Which of 10 crystals of space group P3m1 that contain sulfur has a band gap of 0.602 eV, within 0.100 eV? To find out, we calculate the band gap for one candidate after another with LDA in GPAW 26.7.0. The geometries were taken from an earlier relaxation with PBEsol. The following table lists the mean atomic mass of all candidates, which is already available.

| candidate | mean atomic mass (u) |
|---|---|
| Zn2TeS | 72.60 |
| MgZnS2 | 38.45 |
| Zn2Be2SeS3 | 40.49 |
| BeCdSeS | 58.11 |
| Mn3HgTe3S | 97.53 |
| MgCdS2 | 50.21 |
| ZnBe3Se2S2 | 39.31 |
| Mg3CdSeS3 | 45.06 |
| Cd5PbS6 | 80.13 |
| Hg4Se3S | 133.92 |

The choice is guided by a pattern seen in earlier results for crystals of space group P3m1 that contain sulfur: a higher mean atomic mass mostly comes with a smaller band gap.

Starting with MgCdS2, the band gap is 1.755 eV. That is too high, so a crystal with a higher mean atomic mass is next: Zn2TeS, whose mean atomic mass is 72.60 u. It gives 0.171 eV. A linear estimate based on the last two results points to a mean atomic mass of about 66.51 u. Among the candidates still open, BeCdSeS (58.11 u) is nearest, giving 0.865 eV. The search is closed without a match. In the course of three runs, the computed results and the search rule together indicated that the crystal we want should have a mean atomic mass between 58.11 u and 72.60 u, yet none of the candidates still left to try has a mean atomic mass in that span. The closest we came was with BeCdSeS, at 0.865 eV.